# The minimum direct gap of films that contain germanium: a search for a set value

Here we have 10 films that contain germanium. We want one whose minimum direct gap is 0.5 eV, give or take 0.1 eV. The runs use r2SCAN in the unnamed plane-wave code, one candidate at a time.

We already have the mean nearest-neighbour distance for all candidates from earlier calculations. They are listed below.

| candidate | crystal structure | film | mean nearest-neighbour distance (Å) |
|---|---|---|---|
| CaMgGe(110) | half-Heusler | 4.8 Å | 2.779 |
| Ag2GeTeS2(010) | Imm2 | 11.9 Å | 2.369 |
| Ge3N4(0001) | P6_3/m | 7.7 Å | 1.791 |
| GeSnO4(001) | P2_1/c | 10.3 Å | 1.868 |
| LaTaSiGeO8(100) | I-4m2 | 10.4 Å | 1.774 |
| Cu2GeSe2S(100) | Cmc2_1 | 11.5 Å | 2.278 |
| CdGeAsP(11-20) | R3m | 8.1 Å | 2.405 |
| ZnGeO3(11-20) | R-3 | 5.0 Å | 1.847 |
| Ti2Pt2SiGe(11-20) | R3m | 8.3 Å | 2.480 |
| ZrGe2O6(11-20) | P-31m | 9.8 Å | 1.869 |

Earlier results hold a useful hint for films that contain germanium. Those with a larger mean nearest-neighbour distance tend to have a smaller minimum direct gap. So the mean nearest-neighbour distance guides the search.

Our first choice is GeSnO4(001). The calculated minimum direct gap is 1.7 eV. The result is too high. A crystal with a larger mean nearest-neighbour distance should help. We choose Cu2GeSe2S(100), at 2.278 Å, and get 0.7 eV. The straight line through the last two results reaches the target at a mean nearest-neighbour distance of about 2.360 Å, and Ag2GeTeS2(010) (2.369 Å) is closest among those left. It gives 0.5 eV. So this is the crystal we were looking for.